## A worked search: surface energy across films that contain cadmium

Our question: which of 12 films that contain cadmium has a surface energy of 0.268 J/m², within 0.020 J/m²? We calculate the surface energy for one candidate at a time, with MACE-MPA-0 in MACE 0.3.16.

We already know the mean nearest-neighbour distance of every candidate from earlier calculations. Here they are.

```
candidate	crystal structure	film	mean nearest-neighbour distance (Å)
LiCd(10-10)	R-3m	5.2 Å	2.904
ZnCd2SeS2(100)	I-4m2	6.1 Å	2.462
MgCd2O3(11-20)	P3m1	6.9 Å	2.053
CdAs2O6(11-20)	P-31m	9.8 Å	1.864
CdSe(10-10)	wurtzite	3.8 Å	2.617
Cs4CdAsP(11-20)	R3m	6.2 Å	3.093
Mg3Zn2CdTe6(10-10)	P31m	20.1 Å	2.724
MgCdSe2(11-20)	P3m1	4.3 Å	2.536
Cd2As2O7(110)	C2/m	10.9 Å	1.819
CdSnO3(0001)	R-3	15.0 Å	2.110
Mg2CdAu(110)	Heusler	9.4 Å	2.857
Cd3Se2S(100)	Imm2	8.6 Å	2.571
```

Among films that contain cadmium, a larger mean nearest-neighbour distance mostly goes with a lower surface energy. This guides our choice. We start with ZnCd2SeS2(100). The result is 0.342 J/m². Too high, so the next pick has a larger mean nearest-neighbour distance. That is Cd3Se2S(100), at 2.571 Å, and it comes out at 0.268 J/m². So this is the crystal that matches the target of 0.268 J/m². The search ends.